**Choice of biaxial strain in the (0001) plane for a required band gap in Al3InO6 (R3)**

For Al3InO6 (R3), which biaxial strain in the (0001) plane gives a band gap of 3.35 eV within 0.02 eV? Calculations with PBE in SIESTA answer this. Geometry relaxation was done with a different method, PBEsol, before these calculations. Runs are possible at 0, +0.8, +1.6 and +2.4 % only.

Run 1 at 0 % gives 3.72 eV. Too high on the first run, which used an end setting. The remaining settings all lie on one side. Next: +0.8 %. Result: 3.61 eV. A linear estimate puts the target near +2.69 %. The run at +2.4 %, the nearest available, gives 3.34 eV. This is within the tolerance. The search ends after three runs.